Here the aim is to find, among 12 crystals of space group Amm2 that contain oxygen, one with a density of 4.13 g/cm³, within 0.10 g/cm³. The calculations use WC in SIESTA and cover one candidate at a time.

For each candidate, the known mean atomic mass is listed below.

| candidate | mean atomic mass (u) |
|---|---|
| HfTi3S7O | 46.9 |
| KMgZn3AsO3 | 42.5 |
| BaSrZr2O6 | 50.3 |
| TaNbV2O10 | 38.3 |
| MgZn3O4 | 35.6 |
| KLaHf2O6 | 63.1 |
| KMg3ZnAsO3 | 33.4 |
| Sr2HfTiO6 | 49.8 |
| Ta3VO10 | 53.8 |
| WMoO6 | 47.0 |
| Hf3NbO8 | 63.0 |
| K2CuAuO4 | 50.3 |

Earlier work on crystals of space group Amm2 that contain oxygen gives a rule. A higher mean atomic mass mostly means a higher density. The search follows this rule.

The first calculation is for K2CuAuO4. Its density is 4.48 g/cm³.

The result is too high. The next candidate is Sr2HfTiO6, with a lower mean atomic mass of 49.8 u. It gives 6.38 g/cm³.

The value for Sr2HfTiO6 does not follow the rule of thumb. It moved away from the target. Other factors besides the mean atomic mass matter. The search continues. To bring the value down, TaNbV2O10 is chosen for its lower mean atomic mass of 38.3 u. It yields 4.12 g/cm³.

So this crystal meets the target of 4.13 g/cm³. The search stops.